Search over biaxial strain in the (100) plane for a target mean nearest-neighbour distance of LiSc2Ga2 (P4/mbm)

The aim was to find the biaxial strain in the (100) plane at which the mean nearest-neighbour distance of LiSc2Ga2 (P4/mbm) reached 2.7104 Å, within 0.0020 Å. Each run was a PET-OMat-S calculation in UPET. Runs were possible only at -2.4, -1.2, 0, +1.2 and +2.4 %.

A first run was made at +1.2 %, giving 2.7264 Å. The value so far was too high. Since stretching a crystal usually moves its atoms apart, the next run used 0 %, which gave 2.7222 Å. A straight line through the last two runs reached the target at about -3.4 %. The nearest available setting was -2.4 %, which gave 2.6990 Å. From the last two runs, a linear estimate placed the target near -1.2 %. The closest setting that could be used was -1.2 %, where the value was 2.7103 Å. Since this lay within the tolerance, the search was complete.